## Crystals of four elements screened for a given maximum atomic spin moment

This search looked among 9 crystals of four elements for one with a maximum atomic spin moment of 3.3 μB, within 0.1 μB, calculating one candidate after another with r2SCAN+rVV10 in VASP. The structures used here came from an earlier relaxation with LDA.

For each candidate the density of states near the Fermi level was known from earlier calculations, as listed in the following table.

<table>
<tr><th>candidate</th><th>structure</th><th>DOS within 0.2 eV of the Fermi level (states/eV per atom)</th></tr>
<tr><td>Fe3CoNiPd</td><td>Amm2</td><td>0.737</td></tr>
<tr><td>CaVPbO4</td><td>I4mm</td><td>0.228</td></tr>
<tr><td>MnFeCo3Pd3</td><td>Pmmm</td><td>0.634</td></tr>
<tr><td>Hf2NbCr2N5</td><td>R3m</td><td>0.290</td></tr>
<tr><td>SrCaVO4</td><td>I4mm</td><td>0.268</td></tr>
<tr><td>MnFeCo3Pt3</td><td>Pmmm</td><td>0.729</td></tr>
<tr><td>BaCaVO4</td><td>I4mm</td><td>0.331</td></tr>
<tr><td>MnFeCo3Ni3</td><td>Pmmm</td><td>0.705</td></tr>
<tr><td>TiMnPb2O6</td><td>P4/mmm</td><td>0.092</td></tr>
</table>

Earlier results for crystals of four elements showed that those with a higher density of states near the Fermi level mostly had a larger maximum atomic spin moment. This guided the choice of candidates.

The first candidate was BaCaVO4, with a maximum atomic spin moment of 1.0 μB.

This was too low, so a crystal with a higher density of states near the Fermi level came next: MnFeCo3Pt3, whose density of states near the Fermi level was 0.729 states/eV per atom. It gave 3.4 μB.

This was the crystal that was sought, and the search stopped after two runs.